**Searching among films with (11-20) faces for a target ionisation energy**

This section seeks, among 10 films with (11-20) faces, one whose ionisation energy is 6.41 eV within 0.07 eV. Each candidate is calculated in turn with PBE0@PBE in GPAW. Prior to the calculations reported here, each structure was relaxed with r2SCAN.

For each candidate, the band gap is already known from earlier calculations and is given in the following table.

<table>
<tr><th>candidate</th><th>crystal structure</th><th>film</th><th>band gap (eV)</th></tr>
<tr><td>In2AsP(11-20)</td><td>P3m1</td><td>8.4 Å</td><td>2.47</td></tr>
<tr><td>MgBeSe2(11-20)</td><td>P3m1</td><td>11.6 Å</td><td>4.59</td></tr>
<tr><td>KNO3(11-20)</td><td>R3m</td><td>5.5 Å</td><td>6.34</td></tr>
<tr><td>NaInSe2(11-20)</td><td>R-3m</td><td>7.9 Å</td><td>3.31</td></tr>
<tr><td>InAlSb2(11-20)</td><td>P3m1</td><td>4.5 Å</td><td>2.73</td></tr>
<tr><td>Al2GaAs3(11-20)</td><td>P3m1</td><td>4.0 Å</td><td>3.25</td></tr>
<tr><td>Al4SbAs2P(11-20)</td><td>P3m1</td><td>6.1 Å</td><td>2.02</td></tr>
<tr><td>Ga3AlAs4(11-20)</td><td>P3m1</td><td>4.0 Å</td><td>3.27</td></tr>
<tr><td>NaSnP(11-20)</td><td>P6_3mc</td><td>5.9 Å</td><td>2.13</td></tr>
<tr><td>KBiS2(11-20)</td><td>R-3m</td><td>6.1 Å</td><td>2.04</td></tr>
</table>

As earlier results for films with (11-20) faces show, those with a larger band gap tend to have a higher ionisation energy, which serves as a guide in choosing candidates.

The first candidate is KBiS2(11-20), with an ionisation energy of 4.97 eV. Since the value is too low, a crystal with a larger band gap is chosen next. This is MgBeSe2(11-20), with 4.59 eV, and it gives 6.75 eV. To bring the value down, the next candidate is NaInSe2(11-20), whose band gap is smaller at 3.31 eV. The result is 6.37 eV. Since the result is close enough to the target of 6.41 eV, this is the crystal sought, found after three runs.